**The band gap of crystals of space group Imm2 that contain phosphorus: a screening**

Among 9 crystals of space group Imm2 that contain phosphorus, we look for one that reaches a band gap of 1.756 eV, within 0.070 eV, calculating each candidate with SCAN in VASP. PBE provides the relaxed crystal structures that these calculations start from. The table below lists the mean atomic mass of each candidate, which is already known:

| candidate | mean atomic mass (u) |
|---|---|
| TaVP2 | 73 |
| In5AsP4 | 77 |
| Al5P4N | 27 |
| GaIn2Sb2P | 96 |
| Ga2In3As4P | 81 |
| Al5AsP4 | 33 |
| Al2InAs2P | 58 |
| AlGa2As2P | 58 |
| Ga5AsP4 | 55 |

Earlier results for crystals of space group Imm2 that contain phosphorus guide the search. In these crystals, the band gap is mostly smaller when the mean atomic mass is higher.

The first candidate, In5AsP4, gives 0.496 eV. The result lies below the target. We therefore turn to Al5AsP4, whose mean atomic mass of 33 u is lower, and obtain 1.768 eV. This crystal is therefore the one the search looks for.